## Finding a target maximum zone-centre phonon frequency without LO shift among crystals that contain yttrium

I want to find which of 14 crystals that contain yttrium has a maximum zone-centre phonon frequency without LO shift of 337 cm⁻¹, within 20 cm⁻¹. I calculate the maximum zone-centre phonon frequency without LO shift for one candidate at a time with PET-MAD-S 1.6 in UPET. Earlier calculations give the following mean nearest-neighbour distances for the candidates:

```
candidate	mean nearest-neighbour distance (Å)
YScAl2N4 (P2/m)	2.141
KYF4 (R-3m)	2.298
YMg2 (P6/mmm)	3.134
Y3AgAs2Te2 (P-4m2)	2.813
Y5Si3Ge (P6_3/mcm)	2.937
Y2ScInN4 (Pmmm)	2.350
Y2In3N5 (Immm)	2.345
YAu (CsCl type)	3.117
Y3Sc3AlN7 (Cm)	2.204
YSc2P3 (P4/mmm)	2.683
YTl2AuCl6 (Fm-3m)	2.843
YSc5N6 (C2/m)	2.214
Y2GaBSb4 (Pm)	2.566
KYPt2Bi2 (Pmm2)	2.873
```

Among crystals that contain yttrium, a larger mean nearest-neighbour distance has mostly gone with a lower maximum zone-centre phonon frequency without LO shift in earlier results, so I let that guide the choice. Starting with YMg2, I get a maximum zone-centre phonon frequency without LO shift of 246 cm⁻¹. That is too low, so next is a crystal with a smaller mean nearest-neighbour distance: Y5Si3Ge, at 2.937 Å. It gives 259 cm⁻¹. Too low. I moved to Y3AgAs2Te2, whose mean nearest-neighbour distance is smaller (2.813 Å), and got 243 cm⁻¹. Against the rule of thumb, Y3AgAs2Te2 took the result further from the target, which shows the mean nearest-neighbour distance is not all that matters. To bring the value up I chose YSc2P3, whose mean nearest-neighbour distance of 2.683 Å is smaller. Its result is 349 cm⁻¹. This is within tolerance, so the search ends here after four runs.